**Finding the share of Pd replaced by Au at which Pd (fcc) reaches a target volume per atom**

Here the task is to tune the share of Pd replaced by Au until the volume per atom of Pd (fcc) is 16.8 Å³, within 0.2 Å³. The runs are done with PET-MAD-S 1.6 in UPET 0.3.1. The available runs cover 0, 25, 50, 75 and 100 %, and no other settings.

At 100 %, the first calculation gives 17.8 Å³. Our first run sat at the end of the range of settings, and its value came out too high. Only settings on one side remain, so we try 50 % next, which gives 16.3 Å³. Fitting a straight line through the last two runs gives about 67 % for the target. The next run is therefore at 75 %, the nearest available setting, and gives 17.1 Å³. The search ends without a match. The target of 16.8 Å³ lies between the results for 50 % and 75 %, which are neighbours among the available settings, and both miss the tolerance. Of the two, 75 % comes closest with 17.1 Å³. Drawing a straight line between them puts the target at about 66 %.